At what pressure does KBr (rock salt) have a minimum direct gap of 6.19 eV, to within 0.02 eV? I find out with calculations in PySCF, using B3LYP. The structures used here had been relaxed beforehand with r2SCAN, not with the method of the calculations themselves. The available settings are limited to 0, 1, 2 and 3 GPa. No other settings can be run.

I start at 0 GPa and obtain 5.88 eV. The first run used a setting at one end of the available range, and its result was too low. Only the settings on one side of it are left, so I run 1 GPa next. It gives 6.06 eV.

From the last two runs, a straight line points to about 1.7 GPa. At 2 GPa, the nearest available setting, the result is 6.20 eV. This result lies close enough to 6.19 eV, and the search ends after three runs.